At which biaxial strain in the (001) plane does TaCo6W (P4/mmm) have a volume per atom of 11.83 Å³, to within 0.01 Å³? Calculations with CHGNet 0.3.0 in the chgnet package are used to answer this. We can run the calculations at -0.8, 0, +0.8 and +1.6 %, and at no other settings.

A first run at 0 % comes out at 11.87 Å³.

So far the result is too high. It is known that stretching a crystal usually gives it more volume. Following this, the search moves to -0.8 % and obtains 11.83 Å³.

The search is complete after two runs, since the value meets the tolerance.